## Finding the biaxial strain in the (110) plane that sets the volume per atom of Zr2SiGeO8 (I-4)

At which biaxial strain in the (110) plane does the volume per atom of Zr2SiGeO8 (I-4) reach 10.61 Å³, within 0.03 Å³? Calculations with PBE in VASP 6.6.1 answer this. Only the values -1.5, 0, +1.5 and +3 % can be sampled in the calculations.

We start at 0 %. The result is 10.42 Å³. The value so far is too low. We know that stretching a crystal usually gives it more volume. The next run therefore used +3 %. It gave 10.82 Å³. A straight line through the last two runs reaches the target at about +1.4 %. The nearest available setting is +1.5 %, which gives 10.62 Å³. The value is within the tolerance. No further runs are needed. The search took three runs.